Search over biaxial strain in its plane for a chosen film height of TaSnS4 (single layer)

This section looks for the biaxial strain in its plane that gives TaSnS4 (single layer) a film height of 2.82 Å, within 0.01 Å. All runs use PBE in CP2K. Calculations are available only at -1.2, 0, +1.2 and +2.4 %.

The first run is at 0 %. It gives 2.90 Å.

The value so far is above the target. The direction of change is not yet known. A second run at +2.4 % gives 2.82 Å.

The target of 2.82 Å is met at +2.4 %, with 2.82 Å. In total, two runs were needed.